Question: at which strain along [010] under uniaxial stress does the mean nearest-neighbour distance of AlGa3As2P2 (Amm2) reach 2.434 Å, within 0.001 Å? Calculations with GFN1-xTB in tblite answer it. Runs are possible only at -2.4, -1.2, 0, +1.2 and +2.4 %.

Starting at 0 %, the calculation returns 2.424 Å. With the value too low, the search turns to +2.4 %, because stretching a crystal usually moves its atoms apart. The run gives 2.434 Å. This lies within the tolerance, so the search ends after two runs.